We determine the pressure at which the lattice parameter a of AlGaIn2O6 (P-6m2) reaches 3.27 Å to within 0.01 Å, using PBE calculations performed with Quantum ESPRESSO 7.5. The set of settings at which runs were possible comprises 0, 3, 6 and 9 GPa and no others.

At 0 GPa, the first result is 3.32 Å. The current value is too high. As pressure usually shortens the lattice parameters, the appropriate next setting is 3 GPa, for which the calculation returned 3.31 Å. Moving further in the same direction, a run at 6 GPa is performed, giving 3.29 Å. From a linear estimate through the last two points, the target is expected near 9.0 GPa. We therefore run at 9 GPa, the closest available setting, and obtain 3.27 Å. The result agrees with the target of 3.27 Å within the tolerance, which concludes the search.